Goal: a width of the top valence band of 3.23 eV for PbSe (rock salt), within 0.04 eV, by tuning the isotropic strain. Calculations: PBE in the unnamed code. I can only run the calculations at -2, -1.5, -1, 0, +0.5 and +3 %.

Starting at +0.5 %, I get 2.82 eV. The value is below the target. To find out which way to move, I ran +3 %, which gives 2.38 eV.

Drawing a straight line through the last two points puts the target near -1.83 %. At -2 %, the nearest available, the result is 3.34 eV. A straight line through the last two runs reaches the target at about -1.43 %. The nearest setting available is -1.5 %, which gives 3.23 eV. Close enough to 3.23 eV. Search done.